The task is to pick from 11 crystals that contain europium one whose maximum atomic spin moment is 6.68 μB, to within 0.01 μB. I run PBE+U calculations in VASP 6.6.1 for one candidate after another. For each candidate I already know the volume per atom from earlier calculations:

\begin{tabular}{lrr}
\hline
candidate & structure & volume per atom (Å³) \\
\hline
SrLiEuPb3 & Fmmm & 31.6 \\
EuTcGe & Pnma & 20.7 \\
EuFe4Si2 & P4\_2/mnm & 14.0 \\
EuCr4Al8 & I4/mmm & 15.9 \\
Eu2Cu3As2P2 & Ibam & 19.5 \\
EuLuGa2 & Pbcm & 23.9 \\
SrEu2AlP3 & Cmce & 26.4 \\
EuMnSi & Pnma & 22.9 \\
Eu2InPd2 & C2/c & 25.6 \\
EuPt4Sn4 & P6\_3/mmc & 22.6 \\
EuGdMgP2 & Cmc2\_1 & 24.2 \\
\hline
\end{tabular}

Earlier results for crystals that contain europium show that those with a larger volume per atom mostly have a larger maximum atomic spin moment. I use this to choose the next candidate.

I start with EuGdMgP2, whose maximum atomic spin moment comes out as 7.04 μB. The result is above the target. Next I try EuFe4Si2, whose volume per atom is smaller (14.0 Å³), and obtain 6.68 μB. With this I have found the crystal for the target of 6.68 μB after two runs.